Which of these 10 point defects in crystals that contain thallium has a defect formation energy of 3.71 eV, give or take 0.09 eV? We go through them one by one, computing the defect formation energy with PBEsol in the unnamed code. To start with, this is the maximum shift of a host atom of each candidate from earlier calculations:

```
candidate,crystal structure,defect,max. shift of a host atom (Å)
TlPd3,I4/mmm,"H interstitial, cell of 33 atoms",0.0
ZrTlCuN2,P-4m2,"Cu vacancy, cell of 39 atoms",0.2
CsKTl2O2,P-1,"K vacancy, cell of 35 atoms",0.3
Tl2Au,I4/mcm,"C interstitial, cell of 25 atoms",0.5
InTlTe5,I-4,"Te vacancy (4-fold site), cell of 27 atoms",0.2
AlTlNi6N2,P4/mmm,"B interstitial, cell of 41 atoms",1.3
Tl2O,–,"Tl vacancy, sheet, cell of 35 atoms",0.2
Cr2Tl,I4/mmm,"Tl vacancy, cell of 26 atoms",0.2
RbTlTe,Pnma,"Tl-on-Rb antisite, cell of 24 atoms",0.1
LuTlSe2,R-3m,"Cu interstitial, cell of 29 atoms",0.5
```

What guides the choice is a trend in earlier results for point defects in crystals that contain thallium: where the maximum shift of a host atom is larger, the defect formation energy is mostly higher too. First up is the Tl-on-Rb antisite in RbTlTe, which gives 1.42 eV. We're below the target, so we pick the C interstitial in Tl2Au, whose maximum shift of a host atom of 0.5 Å is larger. That gives 3.75 eV. This is the one we wanted, and the search ends after two runs.